Using PET-MAD-S 1.6+D3(BJ) in UPET, we calculate the mean nearest-neighbour distance of 9 crystals of four elements one at a time until one comes to 2.577 Å, within 0.020 Å. As a guide, the following table lists the mean atomic mass of each candidate, which is known beforehand.

```
candidate     structure  mean atomic mass (u)
ZrSnSe3S             Cm                    80
Zn2CdHgTe4          R3m                   119
SnPbAsP             R3m                   108
SnPbBiP             R3m                   141
Cs2Pb2Br3Cl3       Pmm2                   103
Y2ScAlN4           C2/m                    38
Rb4TiPtCl12       P-3m1                    56
SnPbSbP             R3m                   120
AlGa3TlN5           R3m                    51
```

The choice is guided by what earlier results show for crystals of four elements, namely that a higher mean atomic mass mostly comes with a larger mean nearest-neighbour distance. The search begins with SnPbSbP, which gives 2.642 Å. Too high. The next candidate, SnPbAsP, has a lower mean atomic mass (108 u) and gives 2.586 Å. This is the crystal we were looking for, and the search ends here.